Task: among 14 crystals of space group I4mm that contain ruthenium, find one with a minimum optical phonon frequency of 139.93 cm⁻¹, within 4.00 cm⁻¹. The minimum optical phonon frequency is calculated one candidate at a time with PET-OMat-S in UPET. Earlier calculations give the bulk modulus of each candidate:

| candidate | bulk modulus (GPa) |
|---|---|
| CoIrRuSi6 | 162 |
| Al6CuRuMo | 104 |
| NiIrRu | 264 |
| Fe2Ni2Ru | 177 |
| CoNiRuSi6 | 150 |
| NiRhRu | 241 |
| NiCuRu | 197 |
| CoPtRuSi6 | 156 |
| AlCuRu | 162 |
| AlCoRu | 180 |
| CoIrRu | 247 |
| CoNiRu | 187 |
| TiCoRuSi6 | 144 |
| NiCu3Ru | 180 |

Earlier results for crystals of space group I4mm that contain ruthenium show that a higher bulk modulus mostly goes with a higher minimum optical phonon frequency. This guides the choice.

1. To begin, Al6CuRuMo was calculated. It gives 76.10 cm⁻¹.
2. Too low. A crystal with a higher bulk modulus comes next: Fe2Ni2Ru, at 177 GPa. It gives 107.52 cm⁻¹.
3. The last two points suggest, on a straight line, a bulk modulus of about 252 GPa. With 247 GPa, CoIrRu is the closest remaining choice, giving 139.37 cm⁻¹.

That matches 139.93 cm⁻¹ within the tolerance, so this is the crystal.